Finding the biaxial strain in the (0001) plane that gives MnSe (NiAs type) a chosen density

Task: find the biaxial strain in the (0001) plane that brings the density of MnSe (NiAs type) to 5.737 g/cm³. The result may deviate by 0.010 g/cm³. We compute with SevenNet-l3i5 in SevenNet 0.13.0. Only the following settings can be computed: 0, +1, +2 and +3 %.

The search begins at 0 %. This gives 5.798 g/cm³. The value so far is too high. We know that stretching a crystal usually lowers its density. The next setting is therefore +1 %. It gives 5.735 g/cm³.

The result is close enough to 5.737 g/cm³. No further run is needed. An interpolation between the runs puts exactly 5.737 g/cm³ at about +0.97 %.